Among 8 crystals that contain ruthenium, one with a volume per atom of 14.43 Å³ (tolerance 0.10 Å³) is sought. Candidates are calculated one after the other with PBEsol in CP2K. To guide the choice, the table below gives the known mean atomic mass of every candidate.

| candidate | structure | mean atomic mass (u) |
|---|---|---|
| PtRu3 | Immm | 125 |
| RuSi2 | I4/mmm | 52 |
| ScRuBi2O6 | R3 | 66 |
| ZrRuN2 | R-3m | 55 |
| NbRu | P4/mmm | 97 |
| RuSiGe | half-Heusler | 67 |
| Ru3Si | Fm-3m | 83 |
| RuGe | P2_13 | 87 |

Among crystals that contain ruthenium, a higher mean atomic mass has mostly gone together with a larger volume per atom in earlier results. The search uses this as a guide. A first calculation, for Ru3Si, yields 13.32 Å³. Since the value is too low, the next candidate is RuGe, with a higher mean atomic mass of 87 u. Its result is 14.42 Å³. The search is complete after two runs, with this crystal as the result.